Target: a mean nearest-neighbour distance of 2.2549 Å for TiNbAlC (P-3m1), within 0.0020 Å. Setting varied: thickness of a film with (10-10) faces. Each run is calculated with PBEsol in Quantum ESPRESSO. The set of permitted settings is limited to 5.3, 8, 10.6 and 13.3 Å.

A first calculation at 10.6 Å gives 2.2693 Å. This is too high, and one run does not show which way to go. A second run at 8 Å gives 2.2544 Å. The result matches the target 2.2549 Å within the tolerance, so no further runs are needed.